To find the crystal among 11 crystals that contain iridium whose density of states near the Fermi level is 1.3 states/eV per atom, within 0.1 states/eV per atom, the candidates were calculated one by one with VASP at the r2SCAN level. From earlier calculations, the mean nearest-neighbour distance is available for every candidate, as shown in the following table.

| candidate | structure | mean nearest-neighbour distance (Å) |
|---|---|---|
| PtIr | R-3m | 2.75 |
| IrPb | CsCl type | 2.92 |
| PtIr | CsCl type | 2.70 |
| Al6CuIr | P-6m2 | 2.49 |
| Pd3Pt2IrGe3 | Pm | 2.49 |
| CoIrSi4 | P4/mmm | 2.33 |
| HfTiIr6 | Fm-3m | 2.76 |
| ThIr2Si2 | P4/nmm | 2.58 |
| LaIrGe | I4_1md | 2.67 |
| Cu5IrWMo | Amm2 | 2.54 |
| MgIr2Ge | Heusler | 2.64 |

Earlier results for crystals that contain iridium show that those with a larger mean nearest-neighbour distance mostly also have a higher density of states near the Fermi level, and this trend was used to guide the choice of candidates.

1. The search begins with MgIr2Ge, for which the calculation gives 0.3 states/eV per atom.
2. The value is below the target, so the search moves to a candidate with a larger mean nearest-neighbour distance. This is HfTiIr6, whose mean nearest-neighbour distance is 2.76 Å, and it gives 0.7 states/eV per atom.
3. Since the result is too low, I chose a crystal with a larger mean nearest-neighbour distance next, namely IrPb (2.92 Å), and it gives 1.3 states/eV per atom.

That is within the tolerance, which identifies this crystal as the one being searched for.